We want a crystal with a density of 12.57 g/cm³, within 0.20 g/cm³, from a list of 9 crystals that contain gold. Method: PBEsol+D3(BJ), program: GPAW 26.7.0, one candidate per run. Here is the mean atomic mass for every candidate, known before the search:

```
candidate	structure	mean atomic mass (u)
TiAu	WC type	122
Au3Pd	Cu3Au type	174
CuAu	P4/mmm	130
Ag3Au	Cu3Au type	130
AlAu	CsCl type	112
TiAu	P4/nmm	122
In2Au	antifluorite	142
CuAu3	Cu3Au type	164
TiAu	CsCl type	122
```

Among crystals that contain gold, a higher mean atomic mass mostly goes with a higher density in earlier results. We use that to guide the choice. Starting with Au3Pd: 18.04 g/cm³. The last result is above the target, so the search moves to a lower mean atomic mass. CuAu, with 130 u, gives 15.56 g/cm³. Too high, so we chose AlAu, with a lower mean atomic mass of 112 u. It gives 11.96 g/cm³. Too low, so we chose TiAu (WC type), with a higher mean atomic mass of 122 u. It gives 12.77 g/cm³. This one fits 12.57 g/cm³ within the tolerance, so the search ends here after four runs.